The task was to determine the share of Sb replaced by Bi that brings the maximum zone-centre vibration frequency of InSb (zinc blende) to 147.65 cm⁻¹ within 1.00 cm⁻¹. I used HSE06 in the unnamed plane-wave code for this. The calculations can only be carried out at 0, 25, 50, 75 and 100 %, so the answer is limited to these settings.

I began at 0 %, which gave 176.86 cm⁻¹.

With the extreme setting of the first run giving too high a result, every remaining candidate lay on a single side of it. Of these, 50 % was tried next, and the calculation returned 168.53 cm⁻¹.

That moved in the right direction but fell short, so the next run was further on, at 75 %, giving 161.72 cm⁻¹.

The last step went the right way but not far enough, so I went further, to 100 %. It gave 147.12 cm⁻¹.

With this result the target is met within the tolerance, after four runs.

An interpolation between the runs puts the setting for exactly 147.65 cm⁻¹ at about 99.1 %.

The following table summarises each run in turn, from first to last.

| share replaced (%) | max. vibration at Γ (cm⁻¹) |
|---|---|
| 0 | 176.86 |
| 50 | 168.53 |
| 75 | 161.72 |
| 100 | 147.12 |